Goal: a volume per atom of 25.417 Å³ for Al2SbAs (P3m1), within 0.080 Å³, by tuning the biaxial strain in the (0001) plane. Calculations: r2SCAN in the unnamed plane-wave code. Runs are possible at -3, -2, -1 and 0 % and at no other setting.

Starting at -2 %, I get 25.272 Å³. So far the result is too low. I know that stretching a crystal usually gives it more volume, so the next setting to try was 0 %. It gave 26.084 Å³. I picked -1 %, between -2 % and 0 %, because the target lies between their results. It gives 25.675 Å³. The search ends here. 25.417 Å³ lies between what -2 % and -1 % give, and there is nothing available between them. Both results are outside tolerance. Closest: -2 %, 25.272 Å³. Linear estimate for the target: about -1.6 %.